# Finding the biaxial strain in the (110) plane that sets the density of BaSr2Ge3O9 (P4/mmm)

At what biaxial strain in the (110) plane does the density of BaSr2Ge3O9 (P4/mmm) reach 6.138 g/cm³, to within 0.020 g/cm³? We answer this with calculations using PET-OMAD-S in UPET 0.3.1. Runs are available at 0, +1.5, +3 and +4.5 % only, so the answer must be sought among these settings.

A first calculation at +3 % yields 6.291 g/cm³.
It is known that stretching a crystal usually lowers its density. With the present result too high, that points us towards +4.5 %, and the calculation there gives 6.145 g/cm³.
That result is close enough to the target of 6.138 g/cm³, and the search ends after two runs.